At which pressure does the lattice parameter a of RbLaO2 (R-3m) reach 3.6539 Å, within 0.0040 Å? We answer this with PBEsol calculations in VASP 6.6.1. Only the settings 0, 2.5, 5 and 7.5 GPa are available for runs.

The search begins at 0 GPa, with a result of 3.7113 Å. Pressure usually shortens the lattice parameters. With the value so far too high, the search continues at 2.5 GPa, which yields 3.6818 Å. From a linear estimate the target lies at about 4.9 GPa. Running at the nearest setting, 5 GPa, yields 3.6567 Å. The result lies within the tolerance, and the search ends after three runs.

All runs from this page are collected below in the order they were carried out.

| pressure (GPa) | a (Å) |
|---|---|
| 0 | 3.7113 |
| 2.5 | 3.6818 |
| 5 | 3.6567 |